At which share of Mg replaced by Zn does the volume per atom of Mg2TeS (P3m1) reach 23.32 Å³, within 0.20 Å³? Calculations with PBEsol in the unnamed plane-wave code answer this. The available settings are 0, 33.3, 66.7, 83.3 and 100 %. Runs at other settings are not possible.

Starting at 33.3 %, the result is 26.10 Å³. The value is too high. With only one run the direction is unknown, so the next run probes 66.7 % and gives 24.74 Å³. Continuing in the same direction to 83.3 % gives 24.09 Å³. The last step went the right way but not far enough, so the next run is at 100 %, further on. It gives 23.43 Å³. This is within the tolerance, so the search ends.

All runs from the steps above are collected here in the order of execution.

```
share replaced (%)  volume per atom (Å³)
33.3                               26.10
66.7                               24.74
83.3                               24.09
100                                23.43
```